Among 14 crystals that contain nitrogen, which one has a shear modulus of 115.5 GPa, to within 4.0 GPa? Each candidate is calculated in turn with PET-MAD-S 1.6+D3(BJ), using UPET 0.3.1. Earlier calculations have already provided the formation energy for all the candidates, which are listed here.

```
candidate      structure  formation energy (eV/atom)
MgZn3Si2Ge2N8         P1                      -0.829
Y6AlInN8            C2/m                      -1.677
Hf3Si3N8            R-3m                      -1.295
In7P6N              Imm2                      -0.280
ZnSiN2              P3m1                      -0.732
RbN3              P4/mmm                      -0.260
Al4N3F3               C2                      -2.220
GaIn4N5              R3m                      -0.221
Y2Sc5N7             C2/m                      -2.196
AlBPN               P3m1                      -0.881
YScAl4N6              Pm                      -1.531
Sc5AlIn2N8            P2                      -1.592
YScAlN3             P3m1                      -1.820
Hf3SiGe2N8            Pm                      -1.073
```

Earlier results for crystals that contain nitrogen show that those with a higher formation energy mostly have a lower shear modulus, and we use this to guide the choice.

The first candidate is Sc5AlIn2N8, whose shear modulus comes out at 143.3 GPa. To bring the value down, we pick a crystal with a higher formation energy: Hf3SiGe2N8, at -1.073 eV/atom. This gives 33.5 GPa. A linear estimate from the last two results suggests a formation energy of about -1.461 eV/atom. Among those left, YScAl4N6 is nearest, with -1.531 eV/atom. Its result is 126.1 GPa. The last two results, joined by a straight line, point to a formation energy near -1.479 eV/atom. We therefore try Hf3Si3N8 (-1.295 eV/atom), the nearest remaining candidate, and obtain 87.1 GPa. After four runs, the search stops without a match. Judging by the results so far and the rule that guided the search, the crystal we want should have a formation energy between -1.531 eV/atom and -1.295 eV/atom, but none of the untried candidates falls in that range. The closest result was that of YScAl4N6, at 126.1 GPa.